Using HSE06@PBE in GPAW 26.7.0, I searched for the strain along [100] under uniaxial stress at which BaZr3Pb2O9 (Amm2) has a minimum direct gap of 4.469 eV, to within 0.007 eV. The crystal structures were relaxed beforehand with PBEsol, not with the method used here. The available runs cover 0, +1, +2 and +3 % and nothing in between.

Starting at 0 %, I obtain 4.513 eV. My first run used a setting at one end of the available range, and the value came out too high. That left only the settings on one side. I ran +1 % next, and it gave 4.464 eV. This result meets the target within the tolerance, and two runs were enough. By interpolation between runs, the value would be exactly 4.469 eV at about +0.90 %.